Which of 9 crystals of space group R32 has a maximum zone-centre phonon frequency without LO shift of 696.5 cm⁻¹, within 6.0 cm⁻¹? The maximum zone-centre phonon frequency without LO shift is calculated with MACE-MPA-0 in MACE 0.3.16 for one candidate at a time. Earlier calculations provide the volume per atom for all candidates. These values are collected below.

```
candidate,volume per atom (Å³)
BaTiAl2O6,11.25
Li3GaO3,14.28
VAlO3,9.64
LaSc2TiO6,12.60
Ta3Nb3Pb2,19.06
Ta2InCuO6,12.64
SrGeO3,13.27
SrHfAl2O6,10.51
Y2ZrPbO6,15.26
```

For crystals of space group R32, earlier results indicate that the volume per atom and the maximum zone-centre phonon frequency without LO shift mostly move in opposite directions: a larger volume per atom tends to accompany a smaller value of maximum zone-centre phonon frequency without LO shift. The choice of candidates follows this.

1. The calculation for SrGeO3, taken first, yields 714.8 cm⁻¹.
2. To bring the value down, the next candidate is Li3GaO3, with a larger volume per atom of 14.28 Å³. Its result is 698.8 cm⁻¹.

This is the crystal that was looked for, and the search ends.